The task is to find which of 12 crystals of three elements has a maximum zone-centre phonon frequency without LO shift of 143.1 cm⁻¹, within 20.0 cm⁻¹. Single-candidate runs with optPBE-vdW in VASP are used. Values of the volume per atom from earlier calculations are given for each candidate in the table below.

```
candidate         structure  volume per atom (Å³)
ZrHfN2             P6_3/mmc                 12.05
Sn3TeSe5                 R3                 28.90
HfNbN2             P6_3/mmc                 11.32
AlWS4                  Cmmm                 19.48
SiPbO3     cubic perovskite                 10.59
CdGeN2                 R-3m                 17.04
InCu2Au              P4/mmm                 16.18
Mg2TaN3                C2/m                 10.61
ZnBeTe2                P3m1                 26.44
CsBaBr3                Pnma                 41.87
NaAlTe2               I-42d                 34.54
SrAgO2               P4/mmm                 15.35
```

The selection uses a trend seen in earlier results for crystals of three elements: a larger volume per atom mostly comes with a lower maximum zone-centre phonon frequency without LO shift.

The search begins with AlWS4, for which the calculated maximum zone-centre phonon frequency without LO shift is 422.9 cm⁻¹. Too high. Moving to a larger volume per atom, NaAlTe2 (34.54 Å³) is calculated next and gives 315.6 cm⁻¹. The value is above the target. The next candidate, CsBaBr3, has a larger volume per atom (41.87 Å³) and gives 144.0 cm⁻¹. This meets the target within the tolerance, and the search among the crystals ends here.